The question is which of 8 crystals of space group P4/mmm has a linear thermal expansion coefficient at 300 K of 8.4 ×10⁻⁶/K, within 0.7 ×10⁻⁶/K. The linear thermal expansion coefficient at 300 K is calculated for one candidate at a time with PBEsol in VASP.

For each candidate, bulk modulus is already known from earlier calculations and is listed here:

```
candidate  bulk modulus (GPa)
VPd                     222.1
BaPbF4                   69.6
TaPd                    230.7
ScAlRh2                 180.3
Ag2BrCl                  54.7
Sr2SeS                   48.9
AlNi                    173.2
ZrHfC2                  245.4
```

Since earlier results for crystals of space group P4/mmm show that a smaller linear thermal expansion coefficient at 300 K is mostly found together with a higher bulk modulus, the candidates were chosen accordingly. For ZrHfC2, taken as the first candidate, 5.4 ×10⁻⁶/K is obtained. The value is too low. A candidate with a lower bulk modulus, VPd at 222.1 GPa, was calculated next and yields 9.4 ×10⁻⁶/K. A linear estimate from the last two results places the target near a bulk modulus of 227.9 GPa. The closest remaining candidate is TaPd, at 230.7 GPa, which gives 8.1 ×10⁻⁶/K. The result lies within tolerance, so this is the crystal being searched for.